**Progress on matching a set mean nearest-neighbour distance among crystals of space group P3m1**

Using PET-MAD-S 1.6 in UPET 0.3.1, we searched among 12 crystals of space group P3m1 for one whose mean nearest-neighbour distance is 1.653 Å, allowing a deviation of 0.030 Å, and calculated the candidates one by one.

Below, each candidate appears with its mean atomic mass, which was available from the outset.

```
candidate	mean atomic mass (u)
TaAlCN	58.5
SiGe	50.4
AlGa2N3	34.7
Nb2W3Mo	138.9
TiTaNb2N4	58.8
Zn6CdHgS8	60.1
AlIn2B5N8	26.4
Ga3InSb2As2	89.7
MgSnN2	42.8
AlWCN	59.2
Al3SbAs2	58.8
Ga3InP4	56.0
```

Within crystals of space group P3m1, earlier results show the mean atomic mass and the mean nearest-neighbour distance rising together for the most part, with a higher mean atomic mass mostly meaning a larger mean nearest-neighbour distance, and this informed the order of the search.

For TiTaNb2N4, the first candidate, the mean nearest-neighbour distance turned out to be 2.177 Å. The result was too high. We therefore chose a candidate with a lower mean atomic mass, AlIn2B5N8 with 26.4 u, and obtained 1.641 Å. The target of 1.653 Å is therefore met by AlIn2B5N8, with a value of 1.641 Å, and two runs were needed to find it.